Tuning the mean nearest-neighbour distance of ZnIn2SnO6 (P-6m2) through the pressure

The target is a mean nearest-neighbour distance of 2.015 Å for ZnIn2SnO6 (P-6m2). A deviation of up to 0.001 Å is acceptable. We change the pressure and calculate with r2SCAN+D3(BJ)-ATM in the unnamed plane-wave code. Only the following settings can be chosen for a run: 0, 1.5, 3 and 4.5 GPa.

First we try 0 GPa. We obtain 2.031 Å. The current value is too high. Here the physics helps, since pressure usually brings the atoms closer together. The next setting is therefore 1.5 GPa. It gives 2.025 Å. Draw a straight line through the last two runs. It reaches the target at about 4.0 GPa. The nearest available setting is 4.5 GPa, which gives 2.015 Å. The result is close enough to the target of 2.015 Å. We can stop the search now.